Calculations with PBE in VASP are used to find, among 10 crystals that contain lanthanum, one whose volume per atom is 19.5 Å³ within 0.5 Å³. Candidates are taken one at a time.

The mean atomic mass of each candidate is already known and is listed below.

```
candidate	mean atomic mass (u)
LaYTi2O6 (P4/mmm)	42.0
La5Ga2Co3 (I2_13)	101.1
LaMg2 (cubic Laves)	62.5
La5Tm2CdNi2 (P4/mbm)	126.2
LaCoP (P2_13)	76.3
CaLa2CdAg4 (P4/mmm)	107.7
La4InCo2Ge4 (C2/m)	98.1
La12InCo6 (Im-3)	112.4
LaTiBiO6 (P312)	54.6
La5Ni2Sn4 (Pbam)	117.0
```

Previous work on crystals that contain lanthanum shows that a higher mean atomic mass usually goes with a larger volume per atom. Within crystals that contain lanthanum, this serves as a guide when choosing which candidate to calculate.

The first calculation, for LaTiBiO6, yields 14.7 Å³. The value is too low. A crystal with a higher mean atomic mass is taken next, LaCoP (76.3 u), and gives 18.8 Å³. Too low, so the search moves to a higher mean atomic mass. La4InCo2Ge4, at 98.1 u, yields 22.9 Å³. Summary of the unsuccessful search: according to the rule used and the results to date, the required mean atomic mass lies between 76.3 u and 98.1 u. No candidate left untried falls in that range. Closest value: 18.8 Å³, obtained for LaCoP.